Which thickness of a film with (100) faces gives GeO2 (rutile) the band gap we want

I search for the thickness of a film with (100) faces that gives GeO2 (rutile) a band gap of 2.87 eV, within 0.03 eV. The runs use r2SCAN in GPAW. I can run the calculations at 4.4, 6.6, 8.9 and 11.1 Å and at no other settings.

At 11.1 Å, the first run comes out at 2.75 eV. A value below the target came from the very first run, which used an extreme setting. Only the settings on the opposite side are left, and 8.9 Å is tried next, giving 2.88 eV. That is within the tolerance, and the search stops here.